Our question: among 12 crystals that contain hafnium, which one has a band gap of 3.283 eV, to within 0.100 eV? Each candidate is calculated separately with HSE03 in VASP. Before these calculations, the crystal structures had been relaxed with a different method, PBEsol. Here is the mean atomic mass of each candidate, known before the search begins.

| candidate | structure | mean atomic mass (u) |
|---|---|---|
| ZrHfTi2O8 | C222 | 41 |
| Hf2SiGeO8 | Cmm2 | 49 |
| SrHfO3 | Imma | 63 |
| HfSnS4 | I-4 | 71 |
| Zr2HfSiO8 | I-42m | 43 |
| HfZnCdSnO6 | R3 | 57 |
| Sr3ZrHfO7 | I4mm | 54 |
| CsRbHfI6 | F-43m | 129 |
| HfTiO4 | I4_1/amd | 48 |
| HfTiPb2O6 | Amm2 | 74 |
| HfTiO4 | P-4m2 | 48 |
| Hf3SnO8 | Pmmm | 65 |

For crystals that contain hafnium, earlier results suggest that a higher mean atomic mass usually goes with a smaller band gap. This helps us decide which candidate to try.

We start with ZrHfTi2O8. The calculation gives 3.454 eV. The result is above the target. Following the rule of thumb, we move to a higher mean atomic mass and choose Zr2HfSiO8 (43 u), which gives 5.540 eV. With Zr2HfSiO8, the search moved away from the target despite the rule of thumb. The mean atomic mass does not decide everything, and we continue. To bring the value down toward the target, we try HfSnS4, with a higher mean atomic mass of 71 u. The result is 2.292 eV. If the mean atomic mass and the result were linked by a straight line, the target would sit at about 62 u. We choose SrHfO3, whose mean atomic mass of 63 u is closest, and get 5.333 eV. From a linear estimate through the last two points, the target lay near a mean atomic mass of 68 u. The nearest candidate left was Hf3SnO8, with 65 u. Its result was 3.292 eV. This crystal matches the target closely enough, and the search is complete.